At which biaxial strain in the (0001) plane does the density of MgZnSe2 (P3m1) reach 4.12 g/cm³, within 0.01 g/cm³? We answer this with vdW-DF-cx calculations in SIESTA. We can run the calculation at -1.6, -0.8, 0, +0.8 and +1.6 %, but not at any other setting.

Starting from 0 %, the calculation returns 4.08 g/cm³. The current result is too low, and stretching a crystal usually lowers its density. The search accordingly continues with -0.8 % and obtains 4.12 g/cm³. With this, the target is met and the search is complete.